## Setting the basal-plane lattice thermal conductivity at 300 K of InGaZnO4 (R3m) by pressure

At what pressure does the basal-plane lattice thermal conductivity at 300 K of InGaZnO4 (R3m) reach 27.5 W/(m K), within 0.3 W/(m K)? We answer this with r2SCAN calculations in the unnamed plane-wave code. Calculations can only be run at the following settings: 0, 2.5, 5 and 10 GPa.

The first run, at 5 GPa, gives 29.1 W/(m K). Too high, but a single run gives no direction, so we added a run at 0 GPa. It gives 25.0 W/(m K). Linearly, the target should lie near 3.0 GPa. The closest setting available is 2.5 GPa, and it gives 27.3 W/(m K). Close enough to 27.5 W/(m K), so the search is complete.